For HfVSe4 (P2/m), the biaxial strain in the (100) plane is changed until the volume per atom is 21.66 Å³, within 0.04 Å³. All runs are done with PBE+D3(BJ) in VASP 6.6.1. Only the values -1.5, -0.75, 0, +0.75 and +1.5 % can be sampled in the calculations.

The starting point is 0 %. It gives 21.43 Å³.

The value is too low at this point. We moved to +0.75 %, since stretching a crystal usually gives it more volume. The new value is 21.65 Å³.

The result is within the tolerance, so the search stops. In total we made two runs.